## Finding the biaxial strain in the (0001) plane that gives ZnCdSeS (P3m1) the wanted band gap

Problem: at which biaxial strain in the (0001) plane does the band gap of ZnCdSeS (P3m1) reach 0.46 eV, to within 0.01 eV? We answer this with PBEsol calculations in GPAW 26.7.0. Keep in mind that calculations are available only at -3, -2, -1 and 0 %, so the answer has to be one of these settings.

The first run, at -1 %, gives 0.39 eV. The result falls short of the target. A second point is needed to see the trend, and at -2 % we find 0.30 eV. The linear estimate through the last two runs is about -0.2 %. At 0 %, the nearest setting available, the result is 0.46 eV. The result lies within the tolerance, and we are done.